Search among crystals that contain cadmium for a given formation energy

Which of 10 crystals that contain cadmium has a formation energy of -0.305 eV/atom, within 0.050 eV/atom? This was determined by calculating the formation energy of one candidate at a time in VASP 6.6.1 with PBEsol.

Earlier calculations provide mean nearest-neighbour distance for all candidates, as summarised below.

```
candidate,mean nearest-neighbour distance (Å)
Cd3SeS2 (P2/m),2.7162
Cd4HgS5 (R3m),2.5286
Mg2ZnCd5O8 (Pm),2.0553
MgZn2CdO4 (Ima2),1.9779
CdHgAs4 (F222),2.5324
CdAu2GeS4 (Amm2),2.3484
ZnAl4CdSe8 (C2),2.4234
CdHg2Te2Se (Imm2),2.7415
GaCd2AgO4 (Aem2),1.9895
CdCo4O5 (Cm),1.9234
```

Previous results on crystals that contain cadmium were used as a guide. For these, a larger mean nearest-neighbour distance has mostly been accompanied by a higher formation energy.

Cd4HgS5 was calculated first and gives -0.529 eV/atom.

As the result is below the target, Cd3SeS2 was chosen next for its larger mean nearest-neighbour distance (2.7162 Å). This gives -0.502 eV/atom.

Too low a value is obtained, so the search moves to a larger mean nearest-neighbour distance. CdHg2Te2Se, at 2.7415 Å, gives -0.249 eV/atom.

No crystal meeting the criterion was identified in three runs. The required mean nearest-neighbour distance is estimated to lie between 2.7162 Å and 2.7415 Å, judging from the results obtained and the rule followed in the search. None of the candidates not yet computed has a value in that range. The best result was recorded for CdHg2Te2Se: -0.249 eV/atom.